Which pressure gives LaAlO3 (cubic perovskite) a change in volume per atom of -1.5 %, within 0.2 %? We find out by calculation with PBE+D4+SOC in VASP 6.6.1. Runs are available only at 3, 6, 9 and 12 GPa.

We begin at 6 GPa. The result is -2.8 %. Too low so far. We cannot yet tell which way to move. The second run, at 3 GPa, yields -1.4 %. The target is reached at 3 GPa, with -1.4 %. This took two runs.